# Sn4Se3S5 (R3m): the strain along [1-100] under uniaxial stress that gives a chosen mean nearest-neighbour distance

The mean nearest-neighbour distance of Sn4Se3S5 (R3m) should reach 2.598 Å within 0.001 Å. The strain along [1-100] under uniaxial stress is varied to find the point. Method: PET-OMAD-S, program: UPET. The available settings are -2.25, -1.5, -0.75 and 0 %. No others can be run.

Run 1, at -2.25 %: 2.593 Å.

Current value: too low. Since stretching a crystal usually moves its atoms apart, the search moves toward -1.5 %. The run at -1.5 % gives 2.598 Å.

This is within the tolerance. The search ends here.